**Identification of a crystal with the required maximum zone-centre phonon frequency without LO shift among crystals of space group P-4m2**

From 8 crystals of space group P-4m2, a crystal with a maximum zone-centre phonon frequency without LO shift of 178.42 cm⁻¹, within 10.00 cm⁻¹, is to be found. Candidates are calculated singly with LDA in GPAW 26.7.0.

From previous calculations, the bulk modulus is available for each candidate. These values are given below.

```
candidate,bulk modulus (GPa)
NbSiC2,205.81
GaAlAs2,76.07
InBSb2,68.00
ZnHg3Te4,49.57
InAlSb2,52.57
MgHgS2,63.50
In2AsP,65.72
GaBP2,124.16
```

Earlier results for crystals of space group P-4m2 show that those with a higher bulk modulus mostly have a higher maximum zone-centre phonon frequency without LO shift. This is used to guide the choice of candidates. InBSb2 is calculated first, giving 500.03 cm⁻¹. This is too high, so a crystal with a lower bulk modulus is taken next: ZnHg3Te4, with 49.57 GPa. It gives 177.00 cm⁻¹. With two runs made in total, this crystal is identified as the one sought.